Problem: which of 12 crystals that contain nitrogen has a mean nearest-neighbour distance of 2.163 Å, within 0.010 Å? We calculate the mean nearest-neighbour distance one candidate at a time, with vdW-DF-cx in SIESTA.

We already have the mean atomic mass for each crystal. It is shown in the table.

| candidate | mean atomic mass (u) |
|---|---|
| Al5InN6 (C2/m) | 28 |
| Zr2HfCN2 (P3m1) | 67 |
| Zr2N (Pnnm) | 65 |
| MgGa2GeN4 (I-4) | 37 |
| Ti2NbN3 (Immm) | 38 |
| MgCN2 (R-3m) | 16 |
| ZnGeN2 (P2_1/c) | 42 |
| MoN (NiAs type) | 55 |
| TaNbN2 (P4/mmm) | 75 |
| MgIn2GeN4 (I-4) | 48 |
| Sc5In2N7 (C2/m) | 39 |
| GaInN2 (P3m1) | 53 |

Among crystals that contain nitrogen, a higher mean atomic mass mostly goes with a larger mean nearest-neighbour distance. This is known from earlier results. It helps us choose the next candidate.

A first calculation for MgGa2GeN4 yields a mean nearest-neighbour distance of 1.941 Å.

The last result lies below the target. We pick MoN, since its mean atomic mass of 55 u is higher. Its result is 2.170 Å.

We are done. The answer is MoN, with 2.170 Å. In total we made two runs.